**Screening crystals that contain silicon by volume per atom**

We search 12 crystals that contain silicon for a volume per atom of 15.4 Å³, within 0.5 Å³. Each candidate is calculated in turn with PBEsol in GPAW.

For each candidate, the mean atomic mass is known in advance. The values are:

| candidate | structure | mean atomic mass (u) |
|---|---|---|
| Ta2Si | I4/mcm | 129.99 |
| HfW3Si5 | Cm | 96.71 |
| Ti2W2Si3Ge | Pmm2 | 77.54 |
| Ti6TaNbSi8 | Cmmm | 49.11 |
| Li2CdSiS4 | I-42m | 35.33 |
| HfNb3Si4 | Pm | 71.19 |
| SiGe3Sn2 | Imm2 | 80.57 |
| MgSiO3 | Cmcm | 20.08 |
| V6SiGe | Pm-3 | 50.80 |
| CoMoSi4 | R-3m | 44.54 |
| TiNbV2Si4 | Pmmm | 44.37 |
| Ba2Hf2SiCl5 | Immm | 83.70 |

Earlier data on crystals that contain silicon show a trend. A higher mean atomic mass mostly comes with a larger volume per atom. A first calculation on Ba2Hf2SiCl5 gives 25.2 Å³. The result exceeds the target. We move to MgSiO3, with a lower mean atomic mass of 20.08 u, and get 8.2 Å³. From a straight line through the last two points, the target lies near a mean atomic mass of 47.02 u. We take Ti6TaNbSi8, at 49.11 u, and get 14.5 Å³. Drawing a straight line through the last two results gives a mean atomic mass near 53.26 u. Next is V6SiGe, with 50.80 u. It gives 12.9 Å³. This goes against the rule of thumb: V6SiGe moved the value away from the target. So the mean atomic mass alone does not decide it. We continue. To bring the value up, a crystal with a higher mean atomic mass is chosen. This is HfNb3Si4 (71.19 u), which gives 15.5 Å³. This meets the target of 15.4 Å³. The search ends here.